Here the candidates are 12 crystals that contain scandium, and the target is an effective hole mass of 0.6 mₑ within 0.1 mₑ. We compute it with PBEsol in CP2K 2026.2 for one crystal at a time.

The table below lists the band gap for each candidate, taken from earlier calculations.

```
candidate          band gap (eV)
YScTa2O8 (Cm)              3.680
YScTa2O8 (P2)              4.200
LuScO3 (P3m1)              3.546
ScBi3S2O4 (Amm2)           1.489
ScAl2InO6 (P-3m1)          2.858
LuScTi2O7 (C2/c)           3.540
Sc3Al2InN6 (Cm)            0.648
YScIn2N4 (R-3m)            1.874
ScGaIn2N4 (R-3m)           1.075
LuScTaNbO8 (P2)            3.657
ScAuO2 (R-3m)              1.714
LiScO2 (R-3m)              3.685
```

Earlier results for crystals that contain scandium show that those with a larger band gap mostly have a larger effective hole mass. We use this to decide which candidate to try next.

Starting with ScAl2InO6, we find an effective hole mass of 1.5 mₑ.

The value exceeds the target. Next is ScAuO2, with a smaller band gap, namely 1.714 eV. The calculation gives 0.3 mₑ.

From the last two results, a linear estimate gives a band gap of about 2.000 eV. Among the crystals not yet calculated, YScIn2N4 is closest with 1.874 eV. Its result is 0.6 mₑ.

So this is the crystal we were looking for.